Search over isotropic strain for a wanted shortest interatomic distance of P (Cmce)

Calculations with PBE+D3(BJ) in the unnamed code determine the isotropic strain that brings the shortest interatomic distance of P (Cmce) to 2.247 Å within 0.002 Å. Calculations can be run at -2.52, -1.34, 0, +0.65, +0.89 and +1.99 % and at no other settings.

Run 1 at 0 %: 2.228 Å.

The result is too low, and stretching the lattice lengthens the bonds. The search therefore continues with +0.89 %, giving 2.237 Å.

By a straight line through the last two runs, the target lies at about +1.88 %. Run at +1.99 %, the nearest available: 2.248 Å.

The search is complete after three runs, as this result lies within tolerance.

Each run above, listed in sequence:

| strain (%) | shortest distance (Å) |
|---|---|
| 0 | 2.228 |
| 0.89 | 2.237 |
| 1.99 | 2.248 |